The aim is to find the biaxial strain in its plane at which the film height of La2GeBr2 (single layer) reaches 6.899 Å, within 0.009 Å. Calculations with r2SCAN in VASP are used to answer this. Only the settings 0, +0.8, +1.6 and +2.4 % were available for the runs.

The search begins at 0 %, with a result of 6.953 Å. The opening run sat at one end of the available settings, and the value it produced was too high. The remaining candidates all lie on one side, so +0.8 % comes next. Its result is 6.895 Å. This meets the target of 6.899 Å within the tolerance, so the search stops after two runs.